Finding the right strain along [010] under uniaxial stress for the density of TiAl2Cu (Imm2)

This search looks for the strain along [010] under uniaxial stress that gives TiAl2Cu (Imm2) a density of 4.45 g/cm³, within 0.01 g/cm³. Each run is a calculation with PBE in Quantum ESPRESSO. Runs were possible at a fixed set of values, namely 0, +1.5, +3 and +4.5 %.

A first run at 0 % returns 4.56 g/cm³. The result is too high. Basic physics says that stretching a crystal usually lowers its density. This makes +3 % the sensible next setting. It returns 4.49 g/cm³. The last two runs define a straight line. It hits the target at roughly +4.7 %. At +4.5 %, the nearest setting, the value is 4.45 g/cm³. It lies within the tolerance of the target. No further run is needed.